The search covers 12 crystals that contain tin. Target: a mean nearest-neighbour distance of 2.511 Å, tolerance 0.020 Å. Each candidate is calculated separately with GFN1-xTB in tblite.

The candidates and their known mean atomic mass values are as follows.

```
candidate	mean atomic mass (u)
Si3Ge3Sn2 (Cm)	67.45
Si14GeSn (P-4m2)	36.53
Si4Sn (R-3m)	46.21
Si3Ge3SnC (R3m)	54.11
Ge4Sn (C2/m)	81.85
Si7Sn (Cmm2)	39.41
Si8GeSnC10 (P1)	26.81
SiGe2Sn (P6_3mc)	73.01
Si3GeSnC3 (Pmm2)	38.95
GeSn4 (R-3m)	109.49
SiGeSn (C2/m)	73.14
Si4SnC7 (P-6)	26.26
```

For crystals that contain tin, earlier results show that those with a higher mean atomic mass mostly have a larger mean nearest-neighbour distance. The next candidate is chosen on this basis. Starting with GeSn4, the calculated mean nearest-neighbour distance is 2.695 Å. To bring the value down, a crystal with a lower mean atomic mass is taken: Ge4Sn, at 81.85 u. Its result is 2.499 Å. With 2.499 Å, Ge4Sn meets the target of 2.511 Å.